The task is to find the pressure at which NbTeO (Pmn2_1) has a mean nearest-neighbour distance of 2.2660 Å, to within 0.0030 Å. Calculations with PBEsol, run in VASP, are used for this. Only the settings 0, 5, 10 and 20 GPa can be computed.

We begin at 0 GPa, which yields 2.2879 Å. Result so far: too high. Physical basis for the next step: pressure usually brings the atoms closer together. Next setting: 10 GPa, giving 2.2502 Å. A straight line through the last two points puts the target near 5.8 GPa. We run at 5 GPa, the nearest available setting, and obtain 2.2676 Å. Since this value is within the tolerance, no further run is needed. In total, the search took three runs.

All runs described above are collected in the following table in the order of execution.

| pressure (GPa) | mean nearest-neighbour distance (Å) |
|---|---|
| 0 | 2.2879 |
| 10 | 2.2502 |
| 5 | 2.2676 |